### Searching crystals that contain oxygen for a given mean nearest-neighbour distance

We search 14 crystals that contain oxygen for a mean nearest-neighbour distance of 2.120 Å, within 0.010 Å, calculating one candidate after another with MACE-MPA-0 in MACE. Listed below is the known mean atomic mass for each of the candidates.

\begin{tabular}{lr}
\hline
candidate & mean atomic mass (u) \\
\hline
Ga3InO6 (R32) & 42.0 \\
ZrTi2Pb3O9 (P-3m1) & 63.5 \\
PbBiSbO6 (P312) & 70.4 \\
Ta3GeO8 (I-42m) & 62.0 \\
NbRuO4 (Pmn2\_1) & 43.0 \\
NbInPb2O6 (P4/mmm) & 71.8 \\
ZrHfInTlO6 (Cm) & 68.5 \\
TaSbP2O10 (P4mm) & 37.5 \\
SrTiO2 (R3m) & 41.9 \\
TiTa2NbO8 (Imm2) & 52.6 \\
HfSi2GeO8 (C222) & 36.3 \\
Nd2HgGeO6 (P4/mmm) & 65.8 \\
KLaTaInO6 (P4mm) & 57.0 \\
Zn2InPO2 (I4/mmm) & 51.4 \\
\hline
\end{tabular}

We can use what is known for crystals that contain oxygen. In earlier results, those with a higher mean atomic mass mostly had a larger mean nearest-neighbour distance, so that is how we pick. We start with HfSi2GeO8: 1.831 Å. Below the target, so a higher mean atomic mass is next: Nd2HgGeO6 with 65.8 u. Result: 2.125 Å. The search ends with Nd2HgGeO6 at 2.125 Å, after two runs.